# Adjustment of the in-plane stress of Cr5Te8 (P-3m1) by biaxial strain in the (0001) plane

The question addressed here is what biaxial strain in the (0001) plane gives Cr5Te8 (P-3m1) an in-plane stress of 1.5 GPa, within 0.1 GPa. It is answered by a sequence of PET-OMat-S calculations in UPET. Calculations are available only at the following settings: -2, -1, +1 and +2 %.

The initial setting is -1 %, and the corresponding result is -0.8 GPa. So far the result is too low. It is known that more stretching needs more tensile stress. The search therefore moves to +1 %, which yields 0.7 GPa. Linear estimation from the two latest results suggests a setting of about +2.1 %. The nearest one available, +2 %, returns 1.4 GPa. With this result inside the tolerance, the search is complete after three runs.

The following table records every run discussed here, in the sequence of execution.

```
strain (%),in-plane stress (GPa)
-1,-0.8
1,0.7
2,1.4
```